### Finding the pressure that gives Mg2TeS (P4/mmm) a chosen minimum direct gap

Our question: at what pressure does the minimum direct gap of Mg2TeS (P4/mmm) reach 2.10 eV, within 0.01 eV? We answer it with HSE06@PBE calculations in GPAW. A note on structures. These were relaxed with r2SCAN before the calculations here. Runs are possible at 0, 2, 4 and 8 GPa, and at no other setting.

Our starting point is 0 GPa. There the value is 2.05 eV. The first run sat at the edge of the available settings. Its result was too low, so every remaining candidate lies on one side. We try 4 GPa and get 2.13 eV. A linear estimate from the last two runs puts the target near 2.5 GPa. We take the closest setting we have, 2 GPa. The result is 2.09 eV. The result lies within the tolerance. The search is over after three runs.